A target maximum zone-centre phonon frequency without LO shift among crystals of three elements

The aim is to find, among 8 crystals of three elements, one with a maximum zone-centre phonon frequency without LO shift of 587 cm⁻¹, within 20 cm⁻¹. Candidates are calculated one by one with PET-OMAD-S in UPET.

For every candidate the mean atomic mass is known in advance:

\begin{tabular}{lrr}
\hline
candidate & structure & mean atomic mass (u) \\
\hline
SnPbSe2 & R-3m & 121 \\
W5MoN6 & Pmm2 & 92 \\
Si5CN8 & F-43m & 19 \\
LiSiGe & R3m & 36 \\
MgGa2As2 & Cmmm & 63 \\
Al6As5P & P3m1 & 47 \\
Al3In2P5 & R3m & 47 \\
AlPtW6 & Pm-3 & 166 \\
\hline
\end{tabular}

The choice is guided by earlier results for crystals of three elements: where the mean atomic mass is higher, the maximum zone-centre phonon frequency without LO shift is mostly lower. For MgGa2As2, the first candidate, the maximum zone-centre phonon frequency without LO shift comes out as 226 cm⁻¹. That is too low, so the next candidate has a lower mean atomic mass: Si5CN8, at 19 u. It gives 1044 cm⁻¹. That is too high, so the next candidate has a higher mean atomic mass: Al6As5P, at 47 u. It gives 434 cm⁻¹. A straight line through the last two results puts the target at a mean atomic mass of about 40 u. LiSiGe comes nearest among those left, at 36 u, and gives 437 cm⁻¹. The search for 587 cm⁻¹ ends without a match. Results so far and the search rule point to a mean atomic mass between 19 u and 36 u. None of the remaining candidates lies there. Of all four runs, the one for LiSiGe came closest, at 437 cm⁻¹.